Which thickness of a film with (11-20) faces gives the ionisation energy we want for In2AsP (R3m)

We want the thickness of a film with (11-20) faces at which In2AsP (R3m) has an ionisation energy of 5.158 eV, to within 0.002 eV. To find it we run LDA in SIESTA 5.4.2 at several settings. Before these calculations, all structures had been relaxed with PBEsol. Only 4.2, 6.3, 8.5 and 10.6 Å are available as settings for a run.

The first run, at 4.2 Å, gives 5.327 eV.

The first run sat at one end of the available range and came out too high, so only settings on one side remain. The next run uses 8.5 Å and gives 5.154 eV.

With the target bracketed by the runs at 4.2 Å and 8.5 Å, 6.3 Å is the natural next choice. It gives 5.158 eV.

That meets the target of 5.158 eV within the tolerance, so no further runs are needed.